This section records a search for the biaxial strain in the (11-20) plane that brings the volume per atom of ZrB2 (P6/mmm) to 9.93 Å³, with a tolerance of 0.02 Å³. All runs use PBEsol in the unnamed plane-wave code. Calculations are available only at the following settings: -2.4, -1.6, -0.8 and 0 %.

The first run, at 0 %, gives 10.08 Å³. Because stretching a crystal usually gives it more volume, a value that is too high points the search towards -1.6 %, where the result is 9.81 Å³. A linear estimate from the last two runs puts the target at about -0.89 %. The closest setting available is -0.8 %, and it gives 9.94 Å³. This value is acceptable, being within the tolerance, and the search concludes with three runs in all.